### Screening crystals that contain cadmium by effective hole mass

Target: an effective hole mass of 0.6 mₑ, tolerance 0.1 mₑ, among 9 crystals that contain cadmium. The calculations use PBEsol+D3 in SIESTA and treat one candidate at a time.

The band gap of each candidate is known from earlier calculations and appears below.

```
candidate     structure  band gap (eV)
CaCdC2O6            R-3            3.6
Cd3SeS2           I-4m2            1.0
Cd3Te2S           I-4m2            0.7
Cd6SeS5            P31m            1.2
MgCd2S3            P3m1            1.7
Zn3CdSe2S2         Cmm2            1.5
MgCd2Se3           P3m1            1.2
K6ZnCdH10         I-42m            3.4
CdS         zinc blende            1.3
```

Earlier results for crystals that contain cadmium show a trend: the band gaps and effective hole masses mostly rise together. This trend steers the choice of the next candidate.

The first calculation treats MgCd2Se3 and yields 0.3 mₑ. The value is too low. Next comes MgCd2S3, with a larger band gap of 1.7 eV, and it gives 0.4 mₑ. The result stays under the target. The next candidate, K6ZnCdH10, has a larger band gap (3.4 eV) and gives 1.6 mₑ. After three runs, no candidate remains in the expected range. Judging by the results and the rule behind the search, the wanted crystal should have a band gap between 1.7 eV and 3.4 eV. No untried crystal lies there. The closest result comes from MgCd2S3, with 0.4 mₑ.